Target density in crystals that contain sulfur: candidate search

Target: a density of 4.486 g/cm³, within 0.200 g/cm³, among 14 crystals that contain sulfur. Candidates are calculated one at a time with PET-MAD-S 1.6 in UPET. The table lists the mean atomic mass of each candidate, known beforehand.

```
candidate          mean atomic mass (u)
In2CuS4 (spinel)                   60.2
ZnCu2SiS4 (I-4)                    43.6
MgCdC2S6 (R-3)                     35.3
ZnHg4S5 (I-4m2)                   102.8
GeBiSbS4 (I-4m2)                   75.9
YAgSO (I-4m2)                      61.2
Sn3Se2S (P-3m1)                    91.0
TaNbW2S5O3 (Cm)                    70.8
NaCSN (R3m)                        20.3
Zn2BeS3 (Imm2)                     39.3
Pb3Se2S (Immm)                    135.3
ScTaPb2S6 (Fm-3m)                  83.3
Pb6Te3SeS2 (Cm)                   147.4
AlAgS2 (P6_3/mmc)                  49.7
```

Earlier results for crystals that contain sulfur show that those with a higher mean atomic mass mostly have a higher density. This guides the choice of candidates.

1. The first candidate is MgCdC2S6, with a density of 3.030 g/cm³.
2. Below target. YAgSO, whose mean atomic mass is higher at 61.2 u, gives 5.659 g/cm³.
3. Linear estimate: target at mean atomic mass ≈ 49.6 u. The closest remaining candidate, AlAgS2 at 49.7 u, gives 4.193 g/cm³.
4. A straight line through the last two results puts the target at a mean atomic mass of about 52.0 u. Nearest among those left: In2CuS4 (60.2 u), giving 4.801 g/cm³.

In total, four runs were made. The wanted mean atomic mass was expected between 49.7 u and 60.2 u, judging by the results and the rule that directed the search. The untried candidates all lie outside this range. The closest result belongs to AlAgS2: 4.193 g/cm³.